The task is to find, among 8 crystals that contain tin, a crystal whose density is 7.0 g/cm³ within 0.2 g/cm³. Calculations with MACE-MPA-0 in MACE treat one candidate after another.

The mean atomic mass of each candidate is already known and listed below.

| candidate | structure | mean atomic mass (u) |
|---|---|---|
| GeSnO4 | Pmmm | 42.56 |
| Mg4GeSnO8 | P3m1 | 29.75 |
| ZnSnO2 | P-6m2 | 54.02 |
| La2MnCoSn2 | P-4m2 | 104.85 |
| HfSn | P2_13 | 148.60 |
| NiCu4PdSn2 | Pmm2 | 82.09 |
| ZrHfSiSnO8 | I-4m2 | 45.38 |
| Si3Sn3N8 | Cc | 39.46 |

Within crystals that contain tin, earlier results link a higher mean atomic mass to a higher density in most cases. This points the search to the next candidate. First comes ZnSnO2, whose density is 5.9 g/cm³. Too low. The next candidate should have a higher mean atomic mass, so we take La2MnCoSn2 (104.85 u). Its result is 6.9 g/cm³. The search stops here, since this crystal meets the requirement. It took two runs.